Crystals of two elements screened for a target bulk modulus

We seek, among 10 crystals of two elements, a crystal with a bulk modulus of 296 GPa. A deviation of 9 GPa is accepted. Each candidate is calculated separately with MACE-MPA-0+D3(BJ), using MACE 0.3.16.

Earlier calculations give the mean nearest-neighbour distance for every candidate. The following table lists them.

```
candidate           mean nearest-neighbour distance (Å)
Sc2Se3 (R-3m)                                      2.64
SiO2 (Fd-3m)                                       1.61
InP (zinc blende)                                  2.56
CdSe (wurtzite)                                    2.66
TiO2 (fluorite)                                    2.08
GaSb (zinc blende)                                 2.65
Bi2Te3 (R-3m)                                      3.11
CO2 (Fd-3m)                                        1.36
RbF (rock salt)                                    2.82
SeI2 (rutile)                                      2.82
```

For crystals of two elements, earlier results indicate that the mean nearest-neighbour distance and the bulk modulus tend to move in opposite directions. This informs which candidate to try.

The starting candidate is RbF. The value obtained is 26 GPa.

The value is too low. A smaller mean nearest-neighbour distance is called for, so CO2 comes next (1.36 Å). The result is 296 GPa.

The result matches the target of 296 GPa. This crystal is the one sought.